Find the biaxial strain in the (11-20) plane that brings the in-plane stress of LaLuO3 (P3m1) to -2.46 GPa within 0.20 GPa. Calculations use r2SCAN in VASP. Only -1.6, -0.8, +0.8 and +1.6 % may be used as settings for the runs.

Run 1 at +0.8 %: 1.19 GPa.

The value so far is too high. Since more stretching needs more tensile stress, the next setting to try is -1.6 %, which gives -2.37 GPa. This is within the tolerance of the target, so the search ends here.